We search 9 crystals that contain germanium for a minimum direct gap of 0.5 eV, within 0.1 eV, calculating one candidate at a time with rev-vdW-DF2 in VASP.

Earlier calculations provide the mean nearest-neighbour distance for each of the candidates, which we collect in the table below.

| candidate | mean nearest-neighbour distance (Å) |
|---|---|
| YbGePBr (R3m) | 2.698 |
| PtGeO2 (P4mm) | 2.076 |
| GeSb2Te4 (R3m) | 2.993 |
| GeSb2Te3S (R3m) | 2.899 |
| GeBi3SbS7 (P3m1) | 2.749 |
| GePbO2 (Pc) | 2.004 |
| MgGeO2 (C2/m) | 2.043 |
| Ge2IN (Pmn2_1) | 2.209 |
| Ge3Pb5O8 (Cm) | 2.109 |

To decide which candidate to try, we rely on earlier results for crystals that contain germanium, in which those with a larger mean nearest-neighbour distance mostly have a smaller minimum direct gap. The first candidate is Ge2IN, whose minimum direct gap comes out at 1.0 eV. The result is too high, so we pick GeBi3SbS7, which has a larger mean nearest-neighbour distance of 2.749 Å. Its calculation gives 0.5 eV. This crystal satisfies the target of 0.5 eV, which ends the search.